Aim: find the share of Se replaced by Te at which MgZnSe2 (R3m) has a mean nearest-neighbour distance of 2.670 Å, within 0.010 Å. The runs use PBEsol in the unnamed plane-wave code. For reference, the available settings are 0, 25, 50, 75 and 100 %, and no others.

The first run, at 50 %, gives 2.567 Å. The result falls short of the target, but one run alone says nothing about the direction, so 25 % is tried next and gives 2.518 Å. The change was in the wrong direction, so 75 %, on the opposite side, is tried next. It gives 2.618 Å. Going the right way, though not yet far enough. At 100 % the result is 2.669 Å. This meets the target of 2.670 Å to within the tolerance, and the search ends.